### Crystals that contain lanthanum: selection by formation energy

Which of 11 crystals that contain lanthanum has a formation energy of -2.385 eV/atom, within 0.100 eV/atom? The formation energy is calculated with SevenNet-l3i5 in SevenNet 0.13.0, one candidate at a time.

The table below lists the volume per atom for each candidate, taken from earlier calculations.

| candidate | structure | volume per atom (Å³) |
|---|---|---|
| LaZn2Al2 | P-3m1 | 22.535 |
| LaLuZr2O7 | Imma | 13.880 |
| La2YCu3O6 | C2/m | 17.463 |
| LaTaGe2O8 | I-4m2 | 12.969 |
| La3Pd2 | R-3 | 28.322 |
| NaLaZr2O6 | I-42m | 13.987 |
| La2MgGeO6 | R-3 | 12.082 |
| SrLaPd4As4 | C2/m | 20.232 |
| LaScNb2O8 | C2 | 12.841 |
| LaSn3 | Cu3Au type | 27.866 |
| LaMg7 | P4/mmm | 25.470 |

The choice is guided by earlier results for crystals that contain lanthanum: in these, a larger volume per atom mostly accompanies a higher formation energy.

The first candidate is NaLaZr2O6, whose formation energy comes out as -3.111 eV/atom.

As the value is below the target, La2YCu3O6 is tried next, having a larger volume per atom (17.463 Å³). It yields -2.344 eV/atom.

The crystal therefore meets the requirement, and the search stops after two runs.